The question is at which biaxial strain in its plane the maximum zone-centre phonon frequency without LO shift of AlCl3 (single layer) reaches 493 cm⁻¹, to within 1 cm⁻¹. Calculations with SIESTA 5.4.2 at the PBEsol level are used to answer it. Calculations are, however, available only at 0, +1, +2 and +3 %, so the answer must be drawn from these settings alone.

The calculation at 0 % returns 499 cm⁻¹. +1 % is taken next, because the first run, made at the outermost setting, returned a value that was too high and so left only one direction open. The value at +1 % is 493 cm⁻¹. The target of 493 cm⁻¹ is thereby met to within the tolerance, and the search stops here.